One candidate at a time, PET-OMAD-S calculations in UPET are used to find which of 9 crystals of four elements reaches a bulk modulus of 77 GPa, to within 5 GPa.

For reference, the formation energy of each candidate, known from previous calculations, is tabulated here.

```
candidate,structure,formation energy (eV/atom)
AlGa2AsP2,Imm2,-0.41
SrMg2ZnIn,I4mm,-0.23
Si3GeSnC3,C2,0.24
HfTiSi2Ge2,F222,-0.55
Pb3TeSeS,P3m1,-0.47
YAlGaN3,P1,-1.22
AlIn5Sb4As2,Cm,-0.11
Al2GaIn3N6,P3m1,-0.50
HfTi2CN2,I4/mmm,-1.60
```

Among crystals of four elements, earlier results indicate that a higher formation energy mostly goes with a lower bulk modulus. The choice of candidates was guided by this.

First run, AlIn5Sb4As2: bulk modulus 45 GPa. Too low. Next is AlGa2AsP2, whose formation energy is lower (−0.41 eV/atom). Result: 74 GPa. This result meets the target of 77 GPa, so the crystal sought has been found, after two runs.